### Adjustment of biaxial strain in the (0001) plane toward a set mean nearest-neighbour distance for Sc2CO (R-3m)

The aim was to find the biaxial strain in the (0001) plane at which the mean nearest-neighbour distance of Sc2CO (R-3m) reached 2.2962 Å, within 0.0010 Å. Calculations with r2SCAN in VASP 6.6.1 were used. Runs were possible only at -0.8, 0, +0.8 and +1.6 %.

The first run, at 0 %, gave 2.2768 Å.

The last value came out too low. As stretching a crystal usually moves its atoms apart, the appropriate side was clear, and +1.6 % produced 2.2962 Å. This was close enough to 2.2962 Å to end the search. In total it took two runs.